The search ran over 13 crystals that contain germanium, looking for a maximum zone-centre phonon frequency without LO shift of 444 cm⁻¹ within 10 cm⁻¹. Candidates were calculated one after another with PBE in SIESTA. Here is the mean nearest-neighbour distance for each candidate, as known from earlier calculations.

<table>
<tr><th>candidate</th><th>structure</th><th>mean nearest-neighbour distance (Å)</th></tr>
<tr><td>CoGe</td><td>CsCl type</td><td>2.54</td></tr>
<tr><td>Ba4GeBr4</td><td>P-43m</td><td>3.22</td></tr>
<tr><td>GeSnS2</td><td>R-3m</td><td>2.80</td></tr>
<tr><td>Sc2GeSe4</td><td>I-4m2</td><td>2.70</td></tr>
<tr><td>Ni2RuGe</td><td>Heusler</td><td>2.54</td></tr>
<tr><td>NiGe</td><td>CsCl type</td><td>2.57</td></tr>
<tr><td>Cd7Ge</td><td>P4/mmm</td><td>3.13</td></tr>
<tr><td>SiGe</td><td>NiAs type</td><td>2.66</td></tr>
<tr><td>SiGe</td><td>Pmma</td><td>2.42</td></tr>
<tr><td>AlNi2Ge</td><td>Heusler</td><td>2.53</td></tr>
<tr><td>GeSnPb2</td><td>P3m1</td><td>2.83</td></tr>
<tr><td>Si2GeSn</td><td>P3m1</td><td>2.47</td></tr>
<tr><td>Mg4GeSn</td><td>P4/mmm</td><td>2.85</td></tr>
</table>

Earlier work on crystals that contain germanium had shown that a larger mean nearest-neighbour distance mostly meant a lower maximum zone-centre phonon frequency without LO shift, so we chose accordingly. The first candidate was Cd7Ge, and its maximum zone-centre phonon frequency without LO shift came out as 131 cm⁻¹. The value was too low. Next came SiGe (Pmma), a crystal with a smaller mean nearest-neighbour distance (2.42 Å), and it gave 469 cm⁻¹. The linear estimate from the last two results gave a mean nearest-neighbour distance of about 2.47 Å for the target. Nearest among the rest was Si2GeSn, at 2.47 Å, with a result of 443 cm⁻¹. This was the crystal we wanted, so we stopped there.